Searching over pressure for a target volume per atom in Zr2HfNbO8 (R-3m)

Here we search for one setting. What pressure brings the volume per atom of Zr2HfNbO8 (R-3m) to 10.572 Å³? We accept any result within 0.010 Å³. The runs use VASP 6.6.1 with r2SCAN+rVV10. Runs are possible at 0, 2.5, 5 and 7.5 GPa, and at no other setting.

The first run is at 0 GPa. It gives 10.668 Å³.

We are too high at the moment. Recall that pressure lowers the volume per atom. This points us to 2.5 GPa, which gives 10.572 Å³.

That is within the tolerance, so the search ends.